The question addressed is which of 13 point defects in crystals that contain silicon has a maximum gap near the Fermi level of 0.66 eV, within 0.10 eV. The maximum gap near the Fermi level is calculated one candidate at a time with PBEsol in VASP 6.6.1. For each candidate, the distance to the site's neighbours has been determined in earlier calculations. These values are collected in the table below.

```
candidate  crystal structure                      defect  mean distance to neighbours (Å)
Si2SnO6                   C2  Ga-doped, cell of 36 atoms                           1.8274
Ge2SiN4                  R3m  Cr-doped, cell of 28 atoms                           1.8584
Si5GeN8                  I-4                     6.25% C                           1.8355
Cs2SiAs2                Ibam                    12.5% Sn                           2.6307
LaNbSi2O8              I-4m2  Al-doped, cell of 48 atoms                           1.7965
SiPbS3                   R3c                    12.5% Bi                           2.5708
Si9Ge                  I-4m2                    5.56% Ga                           2.3943
SiC              zinc blende  Sb-doped, cell of 32 atoms                           2.0843
Si3N4                 P6_3/m   O-doped, cell of 42 atoms                           1.8018
Mg2SiO4                 Imma  Ga-doped, cell of 28 atoms                           2.1514
CsRbSiAs2               Ima2  Sn-doped, cell of 30 atoms                           2.6119
HfSiSn2O8               Cmm2  Ga-doped, cell of 48 atoms                           2.0296
Mg2SiGeN4               P2_1   B-doped, cell of 32 atoms                           1.6083
```

In choosing candidates, use is made of earlier results for point defects in crystals that contain silicon, in which a smaller maximum gap near the Fermi level was mostly found where the distance to the site's neighbours was larger.

A first calculation was made for O-doped Si3N4, giving 3.94 eV.

That is too high, so the next candidate should have a larger distance to the site's neighbours: Cs2SiAs2 with 12.5% Sn, with a distance to the site's neighbours of 2.6307 Å. It gives 0.60 eV.

This is the crystal that was looked for, and no further candidates are examined. In total, two runs were required.